Dependence of the band gap of MgSe (wurtzite) on thickness of a film with (10-10) faces

For MgSe (wurtzite), we seek the thickness of a film with (10-10) faces giving a band gap of 2.680 eV, with a tolerance of 0.009 eV, from PBE+D3(BJ) calculations carried out in GPAW 26.7.0. The calculations start from structures previously relaxed with PBEsol. Calculations are available only at 7.3, 11, 14.6 and 18.3 Å.

The first run, at 18.3 Å, gives 2.617 eV. At the extreme setting the first result was too low, which leaves settings on one side only. The next run, at 11 Å, gave 2.683 eV. The result meets the target of 2.680 eV within the tolerance, ending the search after two runs.